The task is to find the pressure at which the mean nearest-neighbour distance of IrWMoO9 (P4mm) reaches 1.869 Å, within 0.001 Å. We answer this with PBEsol calculations in GPAW 26.7.0. Only the settings 0, 3, 6 and 12 GPa can be used for runs.

The search begins with a run at 0 GPa, which gives 1.882 Å.

So far the result is too high, and pressure usually brings the atoms closer together. The search therefore moves to 3 GPa, on the side that corrects this, and obtains 1.874 Å.

Fitting a straight line to the last two runs places the target at about 4.9 GPa. We take 6 GPa, the nearest available setting, which yields 1.868 Å.

The result is within the tolerance, which ends the search.